We look for the thickness of a film with (100) faces that brings the electron affinity of MgSiO3 (C2/m) to 3.077 eV, allowing a tolerance of 0.009 eV. The calculations use HSE06@PBE in GPAW 26.7.0. The crystal structures had been relaxed beforehand with a different method, PBE. Calculations are available only at 5.2, 10.4, 15.6 and 20.8 Å, so the answer has to be one of these settings.

The first run, at 5.2 Å, gives 3.181 eV. Too high at the outermost setting: the remaining candidates all lie on one side. Moving to 10.4 Å, we obtain 3.076 eV. That is close enough to 3.077 eV, and the search stops after two runs.